I want to find the pressure at which the lattice parameter a of Lu2NbVO8 (C2) reaches 6.96 Å, within 0.01 Å, using PBEsol calculations in VASP. For this, I am restricted to runs at 0, 1.5, 3 and 4.5 GPa.

At 0 GPa the result is 7.06 Å.

Result is too high. From physics, pressure usually shortens the lattice parameters. Next I ran 3 GPa, and it gave 6.96 Å. Good enough: the result is within tolerance, and I made two runs in total.